### Finding the thickness of a film with (110) faces that gives WSiGe (I4mm) a chosen density of states near the Fermi level

This section describes a search for the thickness of a film with (110) faces that brings the density of states near the Fermi level of WSiGe (I4mm) to 0.897 states/eV per atom, within a tolerance of 0.020 states/eV per atom. All runs used PBEsol in VASP 6.6.1. Only the settings 4.6, 9.2, 13.8 and 18.4 Å are accessible in these calculations.

Starting at 18.4 Å, we obtain 0.483 states/eV per atom.
Because the first run was made at an extreme setting and its value came out too low, the search can move in one direction only. With 9.2 Å, the result is 0.590 states/eV per atom.
The last step went in the right direction but not far enough, so the next run goes further, to 4.6 Å. It gives 0.902 states/eV per atom.
The result falls within the tolerance, which completes the search after three runs.